Finding an effective electron mass match among crystals of space group C2

Which of 11 crystals of space group C2 has an effective electron mass of 0.43 mₑ, within 0.02 mₑ? Candidates are calculated one by one with PBE in the unnamed plane-wave code. Earlier calculations supply band gap for all candidates, listed below.

```
candidate	band gap (eV)
ScInSi2O7	3.496
SiGeO4	4.149
ScGaSi2O7	4.028
MgZn3Cd2O6	0.559
ScAlSi2O7	4.588
MgHfSi2O7	4.856
Sc4AlInN6	1.081
Si2SnCO8	2.959
AlIn7As2P6	0.449
Ga3In2P5	1.033
Al3In2As5	0.808
```

Among crystals of space group C2, earlier results link a larger band gap to a larger effective electron mass in most cases. The search uses this to pick the next candidate.

Run 1, MgHfSi2O7: 0.62 mₑ. Result too high. Next candidate SiGeO4, band gap 4.149 eV, smaller than before. Result 0.59 mₑ. This is too high, so a crystal with a smaller band gap comes next: ScInSi2O7, whose band gap is 3.496 eV. It gives 0.53 mₑ. The result is above target, so Si2SnCO8, with a smaller band gap of 2.959 eV, is next. It gives 0.68 mₑ. Si2SnCO8 goes the wrong way. Band gap alone does not decide the outcome. Result too high. Next candidate Sc4AlInN6, band gap 1.081 eV, smaller than before. Result 0.42 mₑ. This crystal meets the target within tolerance. The search stops here.